The question is at which biaxial strain in the (0001) plane the effective hole mass of NaCNO (R3m) reaches 2.281 mₑ, within 0.007 mₑ. I answer it with r2SCAN calculations in VASP. The available runs cover -1, 0, +1 and +2 %, with nothing in between.

My first run is at 0 %. It gives 2.329 mₑ.
That is too high, and one run does not tell me which way to go, so I make a second run at +1 %. It gives 2.367 mₑ.
Drawing a straight line through the last two results, I expect the target near -1.3 %. I run the nearest available setting, -1 %, and get 2.276 mₑ.
It falls within the tolerance, which ends the search after three runs.